Problem: which of 13 crystals that contain strontium has a band gap of 1.118 eV, within 0.100 eV? The band gap is calculated for one candidate at a time with LDA in Elk 10.4.9. These values were computed on structures relaxed beforehand with PBEsol.

The candidates, with their known mean atomic mass, are:

| candidate | mean atomic mass (u) |
|---|---|
| SrTl (CsCl type) | 146.0 |
| SrB6 (Pm-3m) | 21.8 |
| Sr2SeS (P4/mmm) | 71.6 |
| BaSrHfTiO6 (I-4) | 54.7 |
| BaSr3S4 (Pm-3m) | 66.1 |
| SrF2 (fluorite) | 41.9 |
| SrPb3 (Cu3Au type) | 177.3 |
| SrHfO3 (P4mm) | 62.8 |
| SrZn3Cu2 (P6/mmm) | 68.5 |
| Sr3BiN (Pm-3m) | 97.2 |
| SrZn2Sb2 (P-3m1) | 92.4 |
| SrZrPt2Bi2 (R3m) | 164.5 |
| Sr4As2O (I4/mmm) | 73.8 |

For crystals that contain strontium, a higher mean atomic mass mostly goes with a smaller band gap, as earlier results show. We use this to choose. We begin with SrTl and obtain 0.000 eV. Too low, then. Next is Sr3BiN, whose mean atomic mass of 97.2 u is lower, and it yields 0.204 eV. To bring the value up, the next candidate has a lower mean atomic mass: Sr4As2O (73.8 u). It returns 1.060 eV. That result matches the target of 1.118 eV, and the search stops after three runs.